Among 14 indium-doped crystals, we searched for one with a substitution energy of 1.32 eV, within 0.20 eV, calculating one candidate at a time with UPET 0.3.1 at the PET-OMat-S level.

From earlier calculations, the distance to the site's neighbours is available for all candidates. These values are listed below.

<table>
<tr><th>candidate</th><th>crystal structure</th><th>defect</th><th>mean distance to neighbours (Å)</th></tr>
<tr><td>ZnHgS2</td><td>P3m1</td><td>In-doped, cell of 36 atoms</td><td>2.507</td></tr>
<tr><td>TiAlCo4</td><td>F-43m</td><td>In-doped, cell of 24 atoms</td><td>2.837</td></tr>
<tr><td>SiC</td><td>zinc blende</td><td>In-doped, cell of 32 atoms</td><td>2.157</td></tr>
<tr><td>Mg3ZnO4</td><td>Pm-3m</td><td>In-doped, cell of 32 atoms</td><td>2.223</td></tr>
<tr><td>ZrHfO4</td><td>Cmmm</td><td>In-doped, cell of 24 atoms</td><td>2.185</td></tr>
<tr><td>NiPdSi2</td><td>Pmn2_1</td><td>In-doped, cell of 32 atoms</td><td>2.688</td></tr>
<tr><td>Sn3PbSe4</td><td>Pm-3m</td><td>In-doped, cell of 32 atoms</td><td>3.068</td></tr>
<tr><td>Pt3IrSi4</td><td>Pm</td><td>In-doped, cell of 32 atoms</td><td>2.734</td></tr>
<tr><td>Hf3N4</td><td>Fd-3m</td><td>In-doped, cell of 28 atoms</td><td>2.176</td></tr>
<tr><td>AlGa3O6</td><td>Cm</td><td>In-doped, cell of 30 atoms</td><td>2.037</td></tr>
<tr><td>GeCS4</td><td>I-4</td><td>In-doped, cell of 30 atoms</td><td>2.505</td></tr>
<tr><td>Co4Si3Ge</td><td>R3</td><td>In-doped, cell of 32 atoms</td><td>2.663</td></tr>
<tr><td>SiGe2Sn</td><td>P3m1</td><td>In-doped, cell of 32 atoms</td><td>2.615</td></tr>
<tr><td>MgScB4</td><td>Pmmm</td><td>In-doped, cell of 24 atoms</td><td>2.572</td></tr>
</table>

Since earlier results for indium-doped crystals show that a larger distance to the site's neighbours mostly goes with a lower substitution energy, the candidates are chosen with this in mind.

1. For the first candidate, In-doped ZrHfO4, the calculation gives 7.52 eV.
2. With the result above the target, we turned to In-doped Sn3PbSe4, whose distance to the site's neighbours of 3.068 Å is larger, and found 0.04 eV.
3. On a linear estimate from the two most recent results, the target corresponds to a distance to the site's neighbours near 2.917 Å. The closest remaining candidate is In-doped TiAlCo4, at 2.837 Å. Its result is 0.93 eV.
4. A linear estimate from the last two results places the target near a distance to the site's neighbours of 2.736 Å. The closest remaining candidate is In-doped Pt3IrSi4, with 2.734 Å. It gives 1.21 eV.

With this result, the search has found the crystal it was looking for, after four runs.